# Which strain along [0001] under uniaxial stress gives SiGe3 (P-6m2) the wanted density

Goal: a density of 4.62 g/cm³ for SiGe3 (P-6m2), within 0.01 g/cm³, by choice of strain along [0001] under uniaxial stress. The runs are done with Tersoff in LAMMPS 22 Jul 2025. The choice of settings is limited to -2, -1, 0, +1 and +2 %.

Starting at +2 % gives 4.59 g/cm³. The value so far is too low. Since stretching a crystal usually lowers its density, the next run uses 0 %. It gives 4.65 g/cm³. From the last two runs, a linear estimate gives roughly +1.0 %. The nearest setting is +1 %, with a result of 4.62 g/cm³. This falls within the tolerance. The search is complete after three runs.